Among 9 crystals of space group P3m1, we look for a net spin moment per atom of 0.21 μB within 0.02 μB, calculating one candidate after another with r2SCAN in VASP. Below is the density of states near the Fermi level of each candidate, as obtained in earlier calculations.

| candidate | DOS within 0.2 eV of the Fermi level (states/eV per atom) |
|---|---|
| LaTiO3 | 0.41 |
| TiSnPbC | 0.53 |
| CoCuRhIr | 0.63 |
| HfVC | 0.57 |
| CoNi2Ir3Si3 | 0.48 |
| CoNiPt2 | 0.98 |
| Hf3Cr3C4 | 0.20 |
| AlCoCuIr | 0.74 |
| VInAsN | 0.45 |

Among crystals of space group P3m1, a higher density of states near the Fermi level has mostly gone with a larger net spin moment per atom in earlier results, and the search uses this as a guide.

The first result, for TiSnPbC, is 0.31 μB. This is too high, so the next candidate has a lower density of states near the Fermi level: VInAsN, with 0.45 states/eV per atom. It gives 0.29 μB. Too high. The next choice is LaTiO3, whose density of states near the Fermi level of 0.41 states/eV per atom is lower, and its result is 0.20 μB. With this, the crystal that was looked for is found.